## The band gap of crystals that contain sulfur: selection of a crystal with the wanted value

Sought is the crystal among 10 crystals that contain sulfur with a band gap of 1.248 eV, within 0.100 eV. The band gap is calculated one candidate at a time with mBJ in VASP. Relaxation of the crystal structures had been carried out with r2SCAN in advance.

For each candidate, the known mean atomic mass is given in the following table.

\begin{tabular}{lrr}
\hline
candidate & structure & mean atomic mass (u) \\
\hline
Lu2VAsS8 & I-4m2 & 61 \\
NaCdAgSiS4 & I-4 & 50 \\
SnS & rock salt & 75 \\
Cd4Hg2Se5S & Cm & 106 \\
AlAgTeS & I2\_12\_12\_1 & 74 \\
GaSbTeS2 & Imm2 & 77 \\
Zn4TeSe2S & I-42m & 72 \\
InS & I4/mcm & 73 \\
In3TlS4 & I-42m & 85 \\
MgS & P6\_3mc & 28 \\
\hline
\end{tabular}

The choice is guided by a trend seen in earlier results for crystals that contain sulfur: as the mean atomic mass rises, the band gap mostly falls. A band gap of 0.285 eV is obtained for GaSbTeS2, the first candidate. Since the value is too low, Lu2VAsS8 is calculated next for its lower mean atomic mass of 61 u. The result is 1.275 eV. This crystal is therefore the one that was sought, and the search ends.